### Finding the pressure that gives Al2O3 (R-3c) the desired lattice parameter c

Calculations with PBE in Quantum ESPRESSO 7.5 were used to determine at which pressure the lattice parameter c of Al2O3 (R-3c) comes to 13.1409 Å, within 0.0080 Å. Runs are available at 0, 2, 4 and 8 GPa and at no other settings, which means the setting in question can only be one of these.

Starting at 8 GPa, the calculation gives 12.9901 Å. It is known that pressure usually shortens the lattice parameters. With the current value too low, this pointed the search toward 4 GPa, and the run there gave 13.0637 Å. From a straight line through the last two runs, the target should be reached at about -0.2 GPa. The next run is therefore made at 0 GPa, the nearest setting available, and gives 13.1433 Å. This satisfies the tolerance, and the search is complete.